### Setting the density of Hf2Ta3WC6 (Cm) by means of biaxial strain in the (001) plane

At which biaxial strain in the (001) plane does the density of Hf2Ta3WC6 (Cm) come to 14.14 g/cm³, within 0.03 g/cm³? The search answers this with PBE calculations in VASP 6.6.1. Calculations are available only at -1, 0, +1 and +2 %.

At 0 %, the first run gives 13.95 g/cm³. A result that is too low calls for a change of setting. The change is chosen because stretching a crystal usually lowers its density. -1 % is taken next. It yields 14.14 g/cm³. The result at -1 %, 14.14 g/cm³, meets the target. No further run is needed.